We want the pressure at which CaAl2 (cubic Laves) has a maximum zone-centre phonon frequency without LO shift of 371.2 cm⁻¹. A tolerance of 1.0 cm⁻¹ is allowed. The runs use PBEsol in VASP 6.6.1. The available settings are 0, 0.5, 1 and 2 GPa. No other values can be run.

At 0 GPa, the first run gives 360.1 cm⁻¹. As the first run was made at an end of the range and fell short, there is just one direction left to explore. Trying 1 GPa gives 371.0 cm⁻¹. This meets the target of 371.2 cm⁻¹. The search took two runs.